To identify which of 13 films that contain tellurium had an electron affinity of 4.313 eV within 0.030 eV, the candidates were calculated individually with PBEsol in VASP 6.6.1.

Previously calculated values of the mean nearest-neighbour distance for the candidates were as follows.

```
candidate          crystal structure    film  mean nearest-neighbour distance (Å)
AgInTe2(110)                   I-42d   4.5 Å                               2.7055
Pb3TeSe2(010)                 P2_1/m   8.8 Å                               2.8866
Sn3Te2Se(10-10)                P-3m1  11.4 Å                               2.9317
InTe(101)                     I4/mcm   5.4 Å                               2.8832
LiSbTe2(10-10)                 P-3m1   7.4 Å                               2.8436
NaInTeSe(100)                   C2/m  12.0 Å                               2.7980
LiScTe4(001)                  P2_1/c  13.9 Å                               2.8017
Zn5TeSe2S2(11-20)                R3m   6.0 Å                               2.3514
Cd3TeSeS(010)                     Cm   4.3 Å                               2.5281
Cd3TeSe2(110)                 Cmc2_1   8.7 Å                               2.6142
SnPb2TeSe2(100)                 Immm   8.7 Å                               2.8582
Zn4TeS3(11-20)                  P3m1   9.8 Å                               2.3201
Pb4TeSeS2(100)                  C2/m  21.1 Å                               2.8786
```

In earlier results for films that contain tellurium, crystals whose mean nearest-neighbour distance was larger mostly also had a larger electron affinity. Candidates were chosen with this in mind.

Starting with Zn5TeSe2S2(11-20), the calculation gave 3.575 eV. To raise the result, a candidate with a larger mean nearest-neighbour distance was selected, namely LiSbTe2(10-10) (2.8436 Å). It gave 4.099 eV. Being too low, the result led to the choice of Pb3TeSe2(010), a crystal with a larger mean nearest-neighbour distance of 2.8866 Å, which yielded 3.851 eV. Contrary to the rule of thumb, the calculation for Pb3TeSe2(010) led away from the target. The mean nearest-neighbour distance was therefore not a complete guide. To raise the result, a candidate with a larger mean nearest-neighbour distance was selected, namely Sn3Te2Se(10-10) (2.9317 Å). It gave 4.314 eV. At 4.314 eV, the result for Sn3Te2Se(10-10) met the target of 4.313 eV. In total, four runs had been made.